Finding the pressure that gives BiSbTe3 (P3m1) a chosen volume per atom

We look for the pressure that brings the volume per atom of BiSbTe3 (P3m1) to 31.89 Å³ within 0.07 Å³, using MACE-MPA-0+D3(BJ) in MACE. Only 0, 0.5, 1 and 2 GPa are available as settings for the runs.

The first run, at 2 GPa, gives 31.28 Å³.

The current result is too low. We use the fact that pressure lowers the volume per atom and choose 1 GPa as the next setting. This run gives 31.93 Å³. With this run the target 31.89 Å³ is met within the tolerance. The search is complete after two runs.